Searching crystals that contain silver for a given density

The question is which of these 10 crystals that contain silver has a density of 6.3 g/cm³, within 0.2 g/cm³. The density is calculated with PBE in Quantum ESPRESSO 7.5, one candidate at a time. For each candidate the mean atomic mass is already available, as listed here.

| candidate | structure | mean atomic mass (u) |
|---|---|---|
| Ag2O | Pn-3m | 77.2 |
| Cu3AgO2 | R-3m | 55.1 |
| Ag6WSiO8 | R3 | 61.7 |
| CoAg | P4/nmm | 83.4 |
| Na6CuAgO4 | R-3 | 31.1 |
| Ag6MoSiO8 | R3 | 56.2 |
| AgSbSe2 | P4/mmm | 96.9 |
| BaAgF3 | cubic perovskite | 60.4 |
| InNiAg | P6_3/mmc | 93.8 |
| InAgAuPd3 | P3m1 | 123.2 |

In earlier results for crystals that contain silver, the mean atomic mass and the density mostly rise together. A higher mean atomic mass therefore points to a higher density, and that guides the choice.

The search begins with AgSbSe2, which gives 6.7 g/cm³. To bring the value down, the next candidate has a lower mean atomic mass: InNiAg (93.8 u). The result is 9.2 g/cm³. InNiAg broke the rule of thumb and moved the result away from the target, so more than the mean atomic mass is involved. The search continues. To bring the value down, the next candidate has a lower mean atomic mass: Ag6WSiO8 (61.7 u). The result is 6.4 g/cm³. With 6.4 g/cm³, Ag6WSiO8 meets the target, reached in three runs.